The strain along [1-100] under uniaxial stress that gives GdScTe2 (R-3m) a chosen mean nearest-neighbour distance

The task is to find the strain along [1-100] under uniaxial stress that brings the mean nearest-neighbour distance of GdScTe2 (R-3m) to 3.0018 Å, within 0.0002 Å. Each run uses PET-OMat-S in UPET. Runs are possible at -1.6, -0.8, 0, +0.8 and +1.6 % only.

At 0 %, the first calculation gives 3.0010 Å. The value so far is too low. Since stretching a crystal usually moves its atoms apart, the search moves to +1.6 %, which gives 3.0023 Å. A straight line through the last two runs reaches the target at about +0.98 %. The nearest available setting is +0.8 %, and it gives 3.0017 Å. This result is close enough to 3.0018 Å, and the search ends after three runs.